At which pressure does the volume per atom of HfSi3C4 (P3m1) equal 11.30 Å³, within 0.02 Å³? Calculations with PBEsol in VASP settle it. Settings are fixed in advance. They are 0, 1.5, 3 and 6 GPa, and runs are possible at these only.

The opening run uses 0 GPa. It yields 11.63 Å³. The value so far is too high. It is known that pressure lowers the volume per atom. The next setting is therefore 3 GPa. It gives 11.46 Å³.

A straight line through the last two runs reaches the target at about 5.8 GPa. The nearest available setting is 6 GPa. It gives 11.30 Å³. The result meets the target of 11.30 Å³ within the tolerance. The search stops after three runs.